**Which of the crystals of space group Pm has the wanted longitudinal speed of sound: work so far**

Among 11 crystals of space group Pm, we want one with a longitudinal speed of sound of 4.389 km/s, accepting a deviation of up to 0.070 km/s. The candidates are run one by one with MACE-MPA-0 in MACE.

Below are the values of volume per atom for all candidates, as obtained in earlier calculations.

```
candidate,volume per atom (Å³)
Nb7NiSi8,14.97
WMoSbAsP2,17.06
Mg3Zn3TeSe3S2,25.19
Ni6Pd2Si7Ge,12.96
MgZnCu2O4,12.01
Ni3IrSi4,12.77
CoPd2PtSi4,14.11
NaLiSc2Hf4O12,11.91
HfCoNi2Si4,13.20
Ga3In5Sb4P4,28.82
La2LuYO6,15.07
```

For crystals of space group Pm, previous results suggest that the volume per atom and the longitudinal speed of sound tend to move in opposite directions: a larger volume per atom mostly means a lower longitudinal speed of sound. The search makes use of this.

The search begins with Nb7NiSi8, with a longitudinal speed of sound of 6.278 km/s. Since the value is too high, we picked Ga3In5Sb4P4, which has a larger volume per atom of 28.82 Å³. The result is 4.099 km/s. A straight line through the last two results puts the target at a volume per atom of about 26.98 Å³. Of the remaining candidates, Mg3Zn3TeSe3S2 (25.19 Å³) comes nearest, and it gives 4.406 km/s. This crystal is the one we were looking for, so the search stops here.